**Search among crystals that contain calcium for a given mean nearest-neighbour distance**

This memo covers a search through 12 crystals that contain calcium for a mean nearest-neighbour distance of 2.426 Å, with a tolerance of 0.030 Å. I run rev-vdW-DF2 calculations in CP2K on one candidate at a time.

The table below gives the known mean atomic mass of each candidate.

```
candidate            mean atomic mass (u)
SrCaBr4 (R-3m)                       74.6
SrCaBr2Cl2 (R3m)                     59.7
Ca2N (R-3m)                          31.4
SrCaCl4 (R-3m)                       44.9
CaPbS2 (P4/mmm)                      77.8
Cs2CaSnBr6 (P4/mmm)                  90.4
CaBiS2F (P4/nmm)                     66.4
CaF2 (fluorite)                      26.0
CaSe4S (Pmn2_1)                      64.7
Ca2GaSi (Amm2)                       44.5
Ca2CdC3N6 (C2/m)                     26.1
CaZn2P2 (P-3m1)                      46.6
```

Earlier results for crystals that contain calcium show that those with a higher mean atomic mass mostly have a larger mean nearest-neighbour distance. I used this to guide the choice.

For CaF2, the first candidate, I get 2.374 Å. Since the result is below the target, I picked a crystal with a higher mean atomic mass: Ca2CdC3N6, at 26.1 u. It gives 1.541 Å. Contrary to the rule, Ca2CdC3N6 ends up further from the target. Mean atomic mass does not decide everything, and the search goes on. Since the result is below the target, I picked a crystal with a higher mean atomic mass: CaBiS2F, at 66.4 u. It gives 2.542 Å. A straight line through the last two points gives a target mean atomic mass of roughly 61.7 u. Among those left, SrCaBr2Cl2 is closest at 59.7 u, and its result is 3.008 Å. The rule of thumb fails for SrCaBr2Cl2, whose result is further from the target. I note that mean atomic mass is not decisive and go on. Since the result is above the target, I picked a crystal with a lower mean atomic mass: Ca2GaSi, at 44.5 u. It gives 2.838 Å. Since the result is above the target, I picked a crystal with a lower mean atomic mass: Ca2N, at 31.4 u. It gives 2.431 Å. This is the crystal I was looking for, so the search ends here.